## The pressure at which Co4Si3Ge (R3) attains a chosen mean nearest-neighbour distance

Using VASP with PBE+rVV10L, we looked for the pressure at which Co4Si3Ge (R3) attains a mean nearest-neighbour distance of 2.317 Å, accepting results within 0.001 Å. Runs are available at 0, 2.5, 5 and 7.5 GPa and at no other settings.

At 7.5 GPa, the starting point, the result is 2.311 Å. The value so far is too low. Since pressure usually brings the atoms closer together, the next run moved to 5 GPa, which gave 2.317 Å. This is close enough to 2.317 Å to satisfy the tolerance, and the search stops at this point.